## Matching a wanted effective hole mass across single layers that contain sulfur

Which of 8 single layers that contain sulfur has an effective hole mass of 0.252 mₑ within 0.020 mₑ? Effective hole mass is calculated one candidate at a time with PBEsol in FLEUR. Crystal structures relaxed with PBE before these calculations. From previous calculations, the candidates have the following band gaps:

\begin{tabular}{lr}
\hline
candidate & band gap (eV) \\
\hline
ZrHfTiS6 & 0.703 \\
ZrTiPtS6 & 0.883 \\
ZrSeS & 0.676 \\
HfTiS4 & 0.427 \\
ZrHf2TiS8 & 0.642 \\
ZrTiPt2S8 & 0.592 \\
In2SeS & 1.453 \\
HfS2 & 1.204 \\
\hline
\end{tabular}

The search is guided by earlier results for single layers that contain sulfur: where the band gap is larger, the effective hole mass is mostly larger as well.

ZrSeS first. Its effective hole mass comes out as 0.202 mₑ.

Since the target is undershot, the next candidate is ZrHfTiS6, whose band gap is larger at 0.703 eV, and it returns 0.213 mₑ.

Below the target, so a larger band gap is tried next. HfS2, at 1.204 eV, gives 0.246 mₑ.

Close enough to 0.252 mₑ, so this is the crystal sought.